The question here is which of 13 crystals that contain titanium has a transverse speed of sound of 5.3 km/s, within 0.1 km/s. We calculate the transverse speed of sound one candidate at a time, with PBEsol in the unnamed code.

The table below lists the volume per atom of each candidate, taken from earlier calculations.

```
candidate,volume per atom (Å³)
ScTiN2 (P4/mmm),10.11
Ti2Ta2VC5 (R-3m),10.10
Ti2Ru3W (P4/mmm),14.24
Ti2RuMo (P4/mmm),14.70
Ti2CuMo (Heusler),14.54
ZrTiNb2N4 (I-4m2),10.56
ZrTi3Re8 (P3m1),16.21
ZrTiGe (Cmcm),17.86
Ti3C2N (I4/mmm),9.68
Ti2MoCN2 (P3m1),9.63
Ti4AlSiN2 (P-6m2),12.44
ZrTi3Co4Sb4 (P-43m),16.89
ZrHfTiN3 (P3m1),10.86
```

Earlier results for crystals that contain titanium show that those with a larger volume per atom mostly have a lower transverse speed of sound. This guides which candidate to try next.

We start with ZrTiNb2N4, which gives 4.6 km/s. That is too low, so we move to a crystal with a smaller volume per atom: Ti2MoCN2, at 9.63 Å³. It gives 5.3 km/s. That matches 5.3 km/s within the tolerance, so this crystal is the one, found after two runs.